For Zn5Au (P-62m), where does the lattice parameter a hit 4.661 Å, to within 0.005 Å, as we vary the share of Zn replaced by Al? We find out with PET-OMat-S in UPET. Now, runs can be done at 0, 3.33, 6.67 and 20 %, but not at any other setting.

Our opening run at 3.33 % yields 4.714 Å. That is too high, and from a single run we can't tell which way to move, so the second run goes at 6.67 %. It gives 4.698 Å. Drawing a straight line through the last two points puts the target near 14.4 %, so we go to 20 %, the closest available setting, and get 4.663 Å. That is close enough, and with three runs made the search is finished.

Below, the runs we just went through are gathered into a single table, kept in the order they were done.

```
share replaced (%)  a (Å)
3.33                4.714
6.67                4.698
20                  4.663
```